I search for the pressure that gives Si3Ge (P2_1/m) a volume per atom of 20.0 Å³ (tolerance 0.1 Å³), calculating with Tersoff in LAMMPS 22 Jul 2025. The settings available to me are 0, 1.5, 3 and 4.5 GPa, and no others.

Starting point: 1.5 GPa, giving 20.3 Å³. Pressure lowers the volume per atom. With the current value too high, that points me to 4.5 GPa, and the run there gives 19.7 Å³. Taking the last two points as a straight line puts the target at roughly 3.0 GPa, so I go to 3 GPa, the nearest setting. It gives 20.0 Å³. Close enough to 20.0 Å³. I stop the search after three runs.

I list the runs above again in the table, in the order in which they were made.

```
pressure (GPa)  volume per atom (Å³)
1.5                             20.3
4.5                             19.7
3                               20.0
```